## Using the pressure to bring the mean nearest-neighbour distance of MgAlInO4 (R3m) to a wanted value

The task in this exercise is to find the pressure that brings the mean nearest-neighbour distance of MgAlInO4 (R3m) to 1.9441 Å, to within 0.0010 Å, using PBEsol as implemented in Quantum ESPRESSO 7.5. Calculations are available only at the following settings: 0, 2, 4 and 6 GPa.

A first calculation at 4 GPa returns 1.9289 Å. The value so far is too low. Because pressure usually brings the atoms closer together, the next setting should lie on the side this indicates, so we try 0 GPa. It gives 1.9436 Å. That value lies close enough to the target of 1.9441 Å, and the search stops after two runs.